# How the biaxial strain in the (0001) plane can bring Al3AsPN (P3m1) to a wanted volume per atom

At which biaxial strain in the (0001) plane does the volume per atom of Al3AsPN (P3m1) come to 17.3 Å³, within 0.1 Å³? This question is answered here with LDA calculations in CP2K 2026.2. Only the settings -1, 0, +1 and +2 % were available for the runs.

I started with a run at 0 %, which gives 17.1 Å³. It is known that stretching a crystal usually gives it more volume. As the current value was too low, this pointed towards +2 %, and that run returned 17.7 Å³. A linear estimate from the last two runs puts the target near +0.7 %, so I chose the nearest available setting, +1 %, where the result is 17.4 Å³. This value is sufficiently close to the target, and so no further runs were needed.